The minimum direct gap of CdSiP2 (I-42d) as a function of thickness of a film with (110) faces

The question here concerns CdSiP2 (I-42d): for what thickness of a film with (110) faces is its minimum direct gap equal to 1.176 eV, within 0.010 eV? I address it with PBEsol, as implemented in the unnamed code. Calculations are available only at the following settings: 6, 10, 14 and 18 Å.

I started the search at 10 Å, where the value comes out as 1.058 eV. This is too low. Since one run does not tell me in which direction to move, I made a second run at 6 Å, which gives 0.563 eV.

That step moved the value away from the target. The next run was therefore on the other side, at 18 Å, and gives 1.173 eV. This lies within the tolerance of the target, so I end the search here, after three runs.

All of the runs discussed so far appear in the table that follows, in the order in which I performed them.

| thickness (Å) | minimum direct gap (eV) |
|---|---|
| 10 | 1.058 |
| 6 | 0.563 |
| 18 | 1.173 |